At which biaxial strain in its plane does the band gap of Ge2TeSe (single layer) come to 1.471 eV, within 0.030 eV? Calculations with GLLB-SC in GPAW answer this. The geometries come from an earlier relaxation with r2SCAN+rVV10. The data set covers 0, +1.5, +3 and +6 % and no intermediate settings.

Starting at 0 % gives a value of 1.081 eV.

Starting from an end of the range produced a value that was too low, so all remaining candidates lie on one side. Next in line is +3 %, with a result of 1.472 eV. With the target of 1.471 eV met within the tolerance, the search ends.